At which share of Cu replaced by Co does the density of AlCu4 (R-3m) reach 7.778 g/cm³, within 0.010 g/cm³? We answer this with calculations using PBEsol in VASP. Only a fixed set of settings is available. These are 0, 12.5, 62.5, 75 and 100 %.

At 62.5 %, the first run gives 7.888 g/cm³. The value is too high. To find the direction, we try 12.5 %. This gives 7.774 g/cm³. This result matches 7.778 g/cm³ within the tolerance. So the search is complete. Interpolation gives a finer answer. Exactly 7.778 g/cm³ would need about 14.3 %.